# Finding a prescribed longitudinal speed of sound within crystals that contain zinc

The task is to find, among 10 crystals that contain zinc, a crystal whose longitudinal speed of sound is 3.6 km/s, with a tolerance of 0.1 km/s. Each candidate is calculated in turn using PET-OMat-S in UPET. The table below gives the mean atomic mass of each candidate, which is known in advance.

| candidate | structure | mean atomic mass (u) |
|---|---|---|
| MgZn3Ge2Sn2N8 | P1 | 44.70 |
| Zn3PtTeSe3 | P4/mmm | 94.47 |
| ZnSe | P4_2/mnm | 72.18 |
| ZnGeN2 | P3m1 | 41.51 |
| NaScZn4P4 | P2/m | 45.34 |
| ZnCdHg2Te4 | I-42m | 136.17 |
| ZnCuAgSiTe4 | I-4 | 96.91 |
| Zn2CdHgS4 | P3m1 | 71.50 |
| HfZn4Si2GeN8 | P1 | 42.55 |
| HfZnCu2S4 | I-4 | 62.40 |

For crystals that contain zinc, previous results indicate that the longitudinal speed of sound is mostly lower where the mean atomic mass is higher. The search makes use of this when choosing the next crystal.

1. The search begins with HfZnCu2S4, for which the calculation gives 4.5 km/s.
2. The result is above the target. We therefore move to a higher mean atomic mass and take ZnSe (72.18 u), which gives 4.0 km/s.
3. That is too high, so the next candidate is a crystal with a higher mean atomic mass: Zn3PtTeSe3, whose mean atomic mass is 94.47 u. It gives 3.9 km/s.
4. As the result lies above the target, the next choice is ZnCuAgSiTe4, with a higher mean atomic mass of 96.91 u. It gives 3.6 km/s.

The result fits the target, so this is the crystal in question. In all, four runs were made.